We ask at which biaxial strain in the (0001) plane the mean nearest-neighbour distance of AlInBi2 (R3m) reaches 2.7923 Å, within 0.0010 Å. PBEsol calculations in GPAW 26.7.0 answer this. Calculations are available only at -0.8, 0, +0.8 and +1.6 %.

At 0 %, the result is 2.7859 Å. The value so far is too low. Since stretching a crystal usually moves its atoms apart, the next run uses +0.8 %. It gives 2.7929 Å. This value is close enough to 2.7923 Å. The search is complete after two runs.